**Tuning the band gap of MgTiO3 (P4mm) through the pressure**

For MgTiO3 (P4mm), the pressure is varied until the band gap reaches 2.64 eV within 0.02 eV. Each run is an LDA calculation in VASP 6.6.1. No values are stored for settings other than 0, 2.5, 5 and 10 GPa.

First, at 0 GPa: 2.80 eV. Starting from an end of the range produced a value that was too high, so all remaining candidates lie on one side. Next in line is 2.5 GPa, with a result of 2.65 eV. This is within the tolerance, so the search ends here.